## Volume per atom of Se (P3_221) as a function of biaxial strain in the (0001) plane

The task for Se (P3_221) is to find the biaxial strain in the (0001) plane that brings its volume per atom to 24.237 Å³, within 0.040 Å³, using PBE+D3(BJ) calculations in Quantum ESPRESSO. Only -1, -0.5, 0, +0.5 and +1 % are available as settings for the runs.

A first run is made at −1 % and gives 24.053 Å³. Because stretching a crystal usually gives it more volume, a value that is too low means stepping toward 0 %. Result: 24.404 Å³. Fitting a straight line to the last pair of runs points to about −0.48 %. At −0.5 %, the nearest setting on offer, the result is 24.228 Å³. This meets the tolerance. Search finished.